I looked for the share of Al replaced by Si at which Ta3Al5 (P4/mmm) has a lattice parameter a of 3.9651 Å, allowing 0.0020 Å either way, and used PBE in CP2K 2026.2 for every run. The settings are limited to 0, 5, 10 and 20 %, so any run has to use one of them.

At 5 %, the first run gave 3.9527 Å. The result lies below the target, but one run says nothing about the direction, so I added a run at 20 %. That gave 3.9206 Å. Wrong direction. On the other side, at 0 %, I got 3.9665 Å. Since this lies within the tolerance, no further runs were needed. The search took three runs in total. Interpolating between the runs, I estimate that exactly 3.9651 Å would be reached at about 0.51 %.